Sought: the biaxial strain in the (001) plane at which Si2SnO6 (C222) has a volume per atom of 16.41 Å³, within 0.02 Å³. Calculated with PBEsol in VASP 6.6.1. Runs are possible only at the following settings: 0, +1.5, +3 and +4.5 %.

Starting at 0 % gives 16.27 Å³.

The current value is too low. It is known that stretching a crystal usually gives it more volume. The next setting is therefore +1.5 %, giving 16.41 Å³.

This meets the target within the tolerance. The search ends after two runs.